The task is to find the biaxial strain in its plane that puts the mean nearest-neighbour distance of ScGe2SbSe5 (single layer) at 2.759 Å, with a tolerance of 0.003 Å. We calculate with PBEsol, using VASP. The available settings are -3, -1.5, 0, +1.5 and +3 %. There are no runs at any other setting.

The first calculation, at 0 %, yields 2.730 Å. The value so far is too low. Since stretching a crystal usually moves its atoms apart, the next setting to try is +1.5 %, on the side that this points to. It gives 2.744 Å. A straight line through the last two runs reaches the target at about +3.1 %. The nearest available setting is +3 %, which gives 2.760 Å. That is within the tolerance, so the search stops here.